The search looks among 8 films that contain gold for one with a maximum atomic spin moment of 1.84 μB, within 0.09 μB. Each candidate is calculated in turn with PBEsol in VASP 6.6.1. Before the calculations, all structures were relaxed with PBE. The density of states near the Fermi level of every candidate is known from earlier calculations. It is listed in the following table.

```
candidate         crystal structure                    film  DOS within 0.2 eV of the Fermi level (states/eV per atom)
CoAu(110)                    P4/mmm                   9.8 Å                                                        1.5
Ni2Au(100)                     C2/m                  19.6 Å                                                        1.6
Ni2AuIr(110)                   Pmmm                   4.3 Å                                                        1.5
Ni2Au5Pd3(11-20)                  –  7 Å, Ni at the surface                                                        0.9
Fe2CuAuP2(001)                    –   8 Å, P at the surface                                                        1.2
Fe2CuAuSb2(001)                   –  8 Å, Sb at the surface                                                        1.2
CrAu4(110)                     I4/m                  13.8 Å                                                        0.5
Fe2CuAuBi2(001)                   –  8 Å, Bi at the surface                                                        1.1
```

The search was guided by earlier results for films that contain gold. In these, the maximum atomic spin moment is mostly smaller where the density of states near the Fermi level is higher.

The search starts with Fe2CuAuP2(001). The result is 3.06 μB.

This is too high. A crystal with a higher density of states near the Fermi level is next. This is CoAu(110), with a density of states near the Fermi level of 1.5 states/eV per atom. It gives 1.88 μB.

This is the crystal that was looked for. No further crystals were checked.